Using PET-OMat-S in UPET 0.3.1, we calculate the minimum optical phonon frequency of 13 crystals of space group P3m1 one at a time until we find one at 120 cm⁻¹, within 4 cm⁻¹. The table below lists the bulk modulus of each candidate, taken from earlier calculations.

| candidate | bulk modulus (GPa) |
|---|---|
| MnRhBiAs | 72.9 |
| SiGe2Pb3 | 40.5 |
| CdGeN2 | 113.3 |
| Al2In4P3N3 | 85.9 |
| YSc3In4N8 | 120.2 |
| Al2NiRh | 141.0 |
| Al2GaIn3Sb6 | 41.4 |
| InAu2PdSb | 78.5 |
| ScAl2InN4 | 151.8 |
| CuAgIr | 174.5 |
| FeNiPt | 194.1 |
| Zr2NbCN2 | 244.2 |
| MgHg5Te3Se3 | 36.3 |

A useful guide comes from earlier results for crystals of space group P3m1: where the bulk modulus is higher, the minimum optical phonon frequency is mostly higher as well. The first candidate is Al2NiRh, and its minimum optical phonon frequency comes out as 97 cm⁻¹. The target lies higher, so we went to a crystal with a higher bulk modulus: CuAgIr, at 174.5 GPa, which gives 65 cm⁻¹. Here the rule of thumb fails. CuAgIr moves away from the target, so more than the bulk modulus matters. Since the value is too low, we picked Zr2NbCN2, which has a higher bulk modulus of 244.2 GPa. The result is 120 cm⁻¹. This crystal is the one we were looking for, so the search stops here.